The question here is at which share of O replaced by F the maximum gap near the Fermi level of SiO2 (rutile) reaches 3.77 eV, to within 0.20 eV. We answer it with PBE calculations in GPAW. Only a fixed set of settings is available for the runs, namely 0, 6.25, 12.5 and 25 %.

Our first calculation is at 0 %. The result is 4.87 eV. With the starting setting at one extreme and its result too high, the remaining options all lay in one direction. Following that direction, 12.5 % was run next and gave 3.17 eV. From a linear estimate based on the last two runs, about 8.1 % should reach the target. The closest setting available is 6.25 %, giving 3.88 eV. This meets the target within the tolerance, and the search stops here. All together, three runs were made.